The aim is to find the biaxial strain in the (001) plane at which CrWN2 (Pmm2) has an in-plane stress of -8.5 GPa, within 1.0 GPa. The runs use MACE-MPA-0 in MACE 0.3.16. The possible settings are -1.6, -0.8, +0.8 and +1.6 %. Values between them were not calculated.

At -1.6 %, the first result is -12.4 GPa. The last result was too low. In general, more stretching needs more tensile stress. This led to +0.8 % as the next setting, with a result of 5.5 GPa. A linear estimate from the last two runs puts the target near -1.08 %. The closest setting is -0.8 %, which gives -6.0 GPa. The results for -1.6 % and -0.8 % lie on either side of the target of -8.5 GPa. These two settings are neighbours, so no setting between them is available. Neither result is within the tolerance. The nearer one is -0.8 %, at -6.0 GPa. A straight line between them gives about -1.11 %.